Selecting from crystals of space group C2/m by Young's modulus

PET-OMat-S calculations in UPET 0.3.1, one candidate at a time, are used to find which of 13 crystals of space group C2/m reaches a Young's modulus of 87.1 GPa within 10.0 GPa. The mean nearest-neighbour distance of each candidate is known from earlier calculations, as listed below.

```
candidate  mean nearest-neighbour distance (Å)
Co3Ni2                                   2.459
Co5Si3Ge2                                2.362
TaAg5                                    2.852
Ni4Pt3                                   2.526
LiNiAgTe2                                2.676
Ni3Sn2Bi2                                2.659
NaLiGa8                                  2.689
MnNiSb6                                  2.581
Zr2HfCN2                                 2.281
CrCoB8                                   1.784
ZrSiGe4N8                                1.937
Sc4GaN5                                  2.221
NbCr3C4                                  1.995
```

Earlier results for crystals of space group C2/m show that a larger mean nearest-neighbour distance mostly goes with a lower Young's modulus, which guides the choice. The first candidate, NaLiGa8, gives 36.8 GPa. The result falls short of the target. Next is MnNiSb6, with a smaller mean nearest-neighbour distance of 2.581 Å, which yields 108.3 GPa. From a straight line through the last two points, the target lies at a mean nearest-neighbour distance near 2.613 Å. We calculate Ni3Sn2Bi2 (2.659 Å) and obtain 83.0 GPa. This crystal meets the target of 87.1 GPa, ending the search after three runs.